For W6Mo (C2/m), the pressure is to be found at which the lattice parameter a comes to 18.015 Å ± 0.010 Å. Each setting is calculated with r2SCAN in VASP 6.6.1. Calculations are available only at the following settings: 0, 3, 6 and 12 GPa.

Starting at 0 GPa, the result is 18.223 Å.
So far the result is too high. It is known that pressure usually shortens the lattice parameters. The search therefore continues with 3 GPa, and the calculation returns 18.167 Å.
A linear estimate from the last two points puts the target near 11.1 GPa, so the run is made at 12 GPa, the closest setting available, and gives 18.013 Å.
The result lies close enough to the target of 18.015 Å, and the search stops after three runs.